Search over strain along [111] under uniaxial stress for a chosen transverse strain of InP (zinc blende)

Question: at which strain along [111] under uniaxial stress does the transverse strain of InP (zinc blende) reach 0.57 %, within 0.06 %? Answered with GFN1-xTB calculations in tblite 0.8.0. The available settings are -2, -1, +1 and +2 %, and no runs can be made at other values.

At -1 % the calculation gives 0.29 %.

The value so far is too low. Since a crystal that is stretched in one direction usually shrinks across it, the next setting is -2 %, which gives 0.58 %.

This is within the tolerance, so the search ends.

Between the runs, an interpolation puts exactly 0.57 % at about -1.97 %.